The aim is to find the biaxial strain in the (001) plane at which the density of Ti2SiGe (P2/m) equals 5.31 g/cm³ to within 0.02 g/cm³. Calculations were performed with PET-OMAD-S in UPET. Calculations are available only at -1.5, 0, +1.5 and +3 %.

Starting at -1.5 %, the calculation gives 5.61 g/cm³.

It is known that stretching a crystal usually lowers its density. As the value so far is too high, the next run used +1.5 % and yielded 5.41 g/cm³.

The last two results, connected by a straight line, meet the target at about +3.0 %. At +3 %, the closest available setting, the result is 5.31 g/cm³.

This value lies within the tolerance of the target, and the search stops here.